For NbW4Mo2 (Cm), the aim was to find the biaxial strain in the (001) plane at which the density came to 15.043 g/cm³, to within 0.040 g/cm³. This was done by calculations with PBEsol, using VASP. No settings other than -1.5, 0, +1.5 and +3 % could be used for the runs.

The first run, at 0 %, gave 15.296 g/cm³. The value obtained so far was too high. Since stretching a crystal usually lowers its density, the next run used +3 %, which gave 14.768 g/cm³. A straight line through the two most recent runs met the target at roughly +1.4 %. Since +1.5 % was the nearest available setting, it was taken next. It gave 15.034 g/cm³. This lay within the tolerance of the target, and the search ended there after three runs.